The aim is to find the biaxial strain in the (001) plane at which the density of W3Mo2 (Fmmm) equals 15.75 g/cm³ to within 0.04 g/cm³. I use PET-OMat-S calculations carried out with UPET. I could only run calculations at -2, -1, 0, +1 and +2 %, so the answer is restricted to these settings.

At 0 %, the first calculation yields 15.41 g/cm³. At this point my result was too low. It is known that stretching a crystal usually lowers its density, so the next setting I chose was -1 %, and it yielded 15.58 g/cm³. Following a straight line through the last two runs, the target should lie near -2.0 %. The nearest available setting, -2 %, gives 15.77 g/cm³. This is close enough to 15.75 g/cm³ to meet the tolerance, and I stopped there.

The following table collects these runs in the order I made them.

```
strain (%)  density (g/cm³)
0                     15.41
-1                    15.58
-2                    15.77
```